## Selecting from single layers that contain bromine by band gap

PBEsol calculations in VASP 6.6.1, one candidate at a time, are used to find which of 13 single layers that contain bromine has a band gap of 2.14 eV to within 0.10 eV. Each candidate's mean nearest-neighbour distance is already known from earlier calculations, as listed below.

\begin{tabular}{lr}
\hline
candidate & mean nearest-neighbour distance (Å) \\
\hline
SrPbPBr & 2.8860 \\
La2IBrN2 & 2.2883 \\
YBrO & 2.5213 \\
Cr2SBr2O & 2.2650 \\
CrAlBr6 & 2.4829 \\
SnBr2 & 2.9795 \\
Zn3NiBr8 & 2.5511 \\
Ga2PBr & 2.4412 \\
CdBr2 & 2.7738 \\
GaFeBr2O2 & 2.1145 \\
HgPbBr4 & 2.8585 \\
NiBrCl & 2.4125 \\
Cr3CoS4Br4 & 2.3433 \\
\hline
\end{tabular}

In earlier results for single layers that contain bromine, mean nearest-neighbour distance and band gap mostly rise together: a larger mean nearest-neighbour distance goes with a larger band gap. The next candidate is chosen on that basis. First candidate: Ga2PBr, band gap 0.00 eV. Too low, so a crystal with a larger mean nearest-neighbour distance is next: HgPbBr4 (mean nearest-neighbour distance 2.8585 Å). It gives 1.97 eV. A linear estimate puts the target at a mean nearest-neighbour distance of about 2.8945 Å. SrPbPBr comes nearest with 2.8860 Å and yields 1.35 eV. SrPbPBr does not follow the trend in mean nearest-neighbour distance and moves away from the target. Proceeding with the remaining candidates. To bring the value up, SnBr2 is chosen for its larger mean nearest-neighbour distance (2.9795 Å). Result: 2.08 eV. This crystal is the one that was looked for, and the search ends.